The aim is to find the biaxial strain in the (0001) plane at which the strain normal to the plane of SiC (R3m) reaches -0.24 %, within 0.03 %. This is determined by calculations with PBEsol in VASP 6.6.1. The set of admissible settings is restricted to -1.6, -0.8, +0.8 and +1.6 %.

At -1.6 %, the starting point, the calculation returns 0.35 %. At this stage the result is too high. It is known that a crystal that is stretched in a plane usually gets thinner across it. The search therefore moves to +0.8 %, where the calculated value is -0.17 %. Moving in the same direction as before, the next run is made at +1.6 %. It gives -0.33 %. The target of -0.24 % lies between the results for +0.8 % and +1.6 %, which are neighbouring settings, but neither result is within the tolerance. The closer of the two is +0.8 %, with -0.17 %. Linear interpolation between the two results places the target at about +1.15 %.